The task is to find one of 12 films with (010) faces whose net spin moment per atom is 1.85 μB, within 0.07 μB. The net spin moment per atom is obtained from calculations with PBE in the unnamed plane-wave code, made for a single candidate at a time.

As a starting point, the following table lists the mean nearest-neighbour distance for each candidate, as known from earlier calculations.

| candidate | crystal structure | film | mean nearest-neighbour distance (Å) |
|---|---|---|---|
| Fe3Co(010) | Cmmm | 8.1 Å | 2.427 |
| Li2VO3(010) | Cc | 12.7 Å | 1.865 |
| Zr2Ti2VN5(010) | Immm | 4.4 Å | 2.109 |
| NaLaNi2O4(010) | Amm2 | 3.6 Å | 1.970 |
| CoNi2Pd(010) | C2/m | 7.8 Å | 2.435 |
| TiRuO4(010) | Cmmm | 10.0 Å | 1.922 |
| GdScSi2(010) | Amm2 | 12.5 Å | 2.650 |
| Na2CoSnO4(010) | C2/m | 7.9 Å | 2.065 |
| CrAs(010) | Pnma | 5.4 Å | 2.448 |
| Na2CoRuO4(010) | C2/m | 7.6 Å | 2.041 |
| Li2CrO3(010) | Cc | 8.4 Å | 1.827 |
| Fe3CoNiPt(010) | Amm2 | 5.6 Å | 2.502 |

Among films with (010) faces, a larger mean nearest-neighbour distance has mostly gone together with a larger net spin moment per atom in earlier results. The search makes use of this tendency.

1. Taking CrAs(010) as the first candidate, we obtain a net spin moment per atom of 1.41 μB.
2. Since the result falls short of the target, we turn to a larger mean nearest-neighbour distance and take GdScSi2(010), with 2.650 Å, which gives 1.89 μB.

The value lies within the tolerance, so this is the crystal the search was meant to find.